Pressure and the volume per atom of PtMo3 (Pm-3n): locating a target value

We want the volume per atom of PtMo3 (Pm-3n) to be 14.3 Å³, within 0.1 Å³. The question is which pressure gives this. Calculations with AM05 in SIESTA 5.4.2 answer it. A calculation is possible at 0, 5, 10 and 20 GPa, but at no other setting.

First, a run at 10 GPa. This gives 14.7 Å³. The value so far is too high. We know that pressure lowers the volume per atom. So the next setting is 20 GPa, on the side this points to. It gives 14.3 Å³. The result lies within the tolerance. We are done after two runs.